We determine the pressure at which the lattice parameter a of LuYSi2O7 (C2) reaches 6.808 Å to within 0.002 Å, using PBEsol calculations in SIESTA. The settings considered here are limited to 0, 1.5, 3, 4.5 and 6 GPa.

The first calculation, at 0 GPa, gives 6.820 Å. The result to date is too high. It is established that pressure usually shortens the lattice parameters, so the search continues with 1.5 GPa, for which a value of 6.809 Å is obtained. This value meets the target within the tolerance, and no further calculations are required.